### Finding a target formation energy among crystals that contain silicon

The question was which of 10 crystals that contain silicon comes to a formation energy of -2.119 eV/atom, within 0.080 eV/atom. I calculated the formation energy one candidate at a time with PBEsol in VASP. For each candidate, the mean nearest-neighbour distance is known from earlier calculations. Here they are:

```
candidate     structure  mean nearest-neighbour distance (Å)
NbWSiC              R3m                               2.2613
BaSi2O5            C2/m                               1.8230
Sc2Si3N4O3      P-42_1m                               1.7557
MgZnSi2GeO8          Cm                               1.7173
Ru3OsSi4          Im-3m                               2.5273
Ta3MoSi2           Fmm2                               2.5706
CoPtSi4        I4_1/amd                               2.3432
ZrSi2N3           P-3m1                               1.9984
Ni2Ir5Si2Ge2       P3m1                               2.4798
TiCo6Si3Ge3       P-6m2                               2.3580
```

Earlier results for crystals that contain silicon show that those with a larger mean nearest-neighbour distance mostly have a higher formation energy, and I used this to guide the choice. The search began with MgZnSi2GeO8, at -2.321 eV/atom. Being too low, the result pointed to a crystal with a larger mean nearest-neighbour distance. That was Sc2Si3N4O3, at 1.7557 Å, with a result of -2.065 eV/atom. That makes this crystal the one being looked for, and the search stops here.